Among 13 crystals that contain nickel, one with a longitudinal speed of sound of 3.672 km/s, within 0.090 km/s, was sought. The longitudinal speed of sound was calculated for one candidate at a time with MACE at the MACE-MPA-0 level. The mean atomic mass, already known for each candidate, is listed in the following table.

| candidate | mean atomic mass (u) |
|---|---|
| CoNi2Pd (R3m) | 71 |
| LiZr2InNi (Cmmm) | 73 |
| La2GaInNi8 (P-6m2) | 78 |
| TiFe3NiPt (Amm2) | 78 |
| FeNi2Rh (P3m1) | 69 |
| MnZn2Al2Ni3 (P4mm) | 52 |
| NiRuBi2 (P-3m1) | 144 |
| Al2CoNi3 (P4mm) | 48 |
| CoNiPd2 (Cm) | 83 |
| Ni3Ge (Cu3Au type) | 62 |
| Fe3Ni4Ir2 (Fmm2) | 87 |
| NiAu2PtSi4 (Pm) | 95 |
| Co2NiIr (P4/mmm) | 92 |

Among crystals that contain nickel, a higher mean atomic mass has mostly been found together with a lower longitudinal speed of sound in earlier results. The choice of the next candidate is guided by this.

The first candidate was Co2NiIr, for which a longitudinal speed of sound of 5.623 km/s was obtained. Since the last result was too high, a candidate with a higher mean atomic mass was taken. For NiRuBi2 (144 u), 3.491 km/s was obtained. Since the last result was too low, a candidate with a lower mean atomic mass was taken. For NiAu2PtSi4 (95 u), 3.659 km/s was obtained. The target of 3.672 km/s is thus met within the tolerance, and the search is concluded after three runs.